The aim is to identify, among 12 crystals that contain sodium, a crystal whose maximum zone-centre phonon frequency without LO shift is 480.64 cm⁻¹ to within 20.00 cm⁻¹. Candidates are calculated one after another with PBEsol using VASP.

The table below lists, for each candidate, the bulk modulus obtained in earlier calculations.

| candidate | structure | bulk modulus (GPa) |
|---|---|---|
| Na2ZnSnSe3S | Cm | 33.85 |
| NaSrIn3P4 | P-43m | 48.75 |
| Cs2NaF3 | P-3m1 | 28.52 |
| NaLi2F3 | Immm | 62.27 |
| NaIn3Sb2Te2 | P-4m2 | 30.49 |
| NaInF4 | R-3m | 63.75 |
| NaTi2BiO6 | P4mm | 80.84 |
| Na2Ag2TeSe | P4mm | 36.64 |
| NaAgCl2 | P4/mmm | 40.74 |
| NaSbO3 | P4/mbm | 148.76 |
| NaLiH2 | P4/mmm | 28.99 |
| Na2GaIn | F-43m | 27.64 |

Earlier results for crystals that contain sodium show that those with a higher bulk modulus mostly have a higher maximum zone-centre phonon frequency without LO shift. This guides the choice of the next candidate.

Calculated first, NaSrIn3P4 has a maximum zone-centre phonon frequency without LO shift of 362.04 cm⁻¹. Since the result is below target, NaInF4 is chosen for its higher bulk modulus of 63.75 GPa. It gives 468.44 cm⁻¹. The result is close enough to 480.64 cm⁻¹, so this is the crystal that was looked for. The search took two runs.